Finding the pressure that gives Zn2SeS (P3m1) the wanted volume per atom

For Zn2SeS (P3m1), we search for the pressure that gives a volume per atom of 19.95 Å³, within 0.04 Å³. Each run uses PBEsol in GPAW. Only 0, 1, 2 and 3 GPa are available as settings for the runs.

At 0 GPa, the first calculation yields 20.73 Å³. So far the result is too high. We know that pressure lowers the volume per atom, so the next run uses 2 GPa and gives 20.19 Å³. The linear estimate from the last two runs points to about 2.9 GPa, so we run the nearest setting, 3 GPa, and get 19.95 Å³. With this result inside the tolerance, the search is complete.